## Locating the pressure at which TiSi2 (Fddd) attains a required lattice parameter b

To identify the pressure giving a lattice parameter b of 8.15 Å (tolerance 0.01 Å) for TiSi2 (Fddd), we performed r2SCAN calculations in GPAW 26.7.0 at several settings. Runs are available at 0, 1.5, 3 and 4.5 GPa and at no other settings.

A calculation at 3 GPa gives a value of 8.18 Å. The current value is too high. As pressure usually shortens the lattice parameters, the appropriate next setting is 4.5 GPa, and this yields 8.15 Å. This lies within the tolerance, and the search ends here.